# Selecting from films that contain oxygen by ionisation energy

The task is to find, among 13 films that contain oxygen, the one with an ionisation energy of 6.240 eV within 0.200 eV. Calculations with PBE in GPAW treat the candidates one by one.

The following table gives the band gap of each candidate from earlier calculations.

| candidate | crystal structure | film | band gap (eV) |
|---|---|---|---|
| Sr2ZrSnO6(100) | I4/m | 11.6 Å | 2.745 |
| Ba2Sr3O5(001) | – | 13 Å, Ba at the surface | 1.259 |
| Ag2O(111) | Pn-3m | 8.3 Å | 0.517 |
| HfO2(100) | P4_2/mnm | 7.3 Å | 3.755 |
| ScInO3(100) | C2/m | 11.6 Å | 1.973 |
| Ag2CO3(001) | P2_1/m | 5.0 Å | 1.497 |
| GeO2(0001) | P3_121 | 11.6 Å | 3.316 |
| BiVO4(001) | I4_1/a | 11.8 Å | 2.227 |
| MgZn4CdO6(010) | Cm | 10.0 Å | 1.346 |
| MgZn2CdO4(110) | Amm2 | 7.7 Å | 0.602 |
| SiCO4(110) | C222_1 | 13.5 Å | 3.159 |
| CeO2(001) | I4_1/amd | 5.9 Å | 1.316 |
| CsNa2BO3(100) | Pmmn | 14.7 Å | 2.050 |

Earlier results for films that contain oxygen show that those with a larger band gap mostly have a higher ionisation energy. This guides the choice of candidates.

The search starts with CeO2(001), whose ionisation energy comes out at 4.837 eV.

The result falls short of the target. The search moves to a larger band gap and takes BiVO4(001) (2.227 eV), which gives 7.268 eV.

A linear estimate from the last two results places the target near a band gap of 1.842 eV. The closest candidate left is ScInO3(100), at 1.973 eV, which yields 6.137 eV.

This crystal is the one the search looks for, so the search stops here.